Runs with PET-OMAD-S in UPET were made to find the share of P replaced by C at which MoP (WC type) had a lattice parameter a of 3.01 Å, within 0.01 Å. The workflow allowed runs at 0, 33.3, 66.7 and 100 % and at no other settings.

The search began at 0 %, which gave 3.19 Å. A value that was too high came from the first run, which had used the setting at the end of the range. The search therefore continued with 66.7 % on the only side left, and this run gave 3.01 Å. The tolerance was met at this point, and the search ended.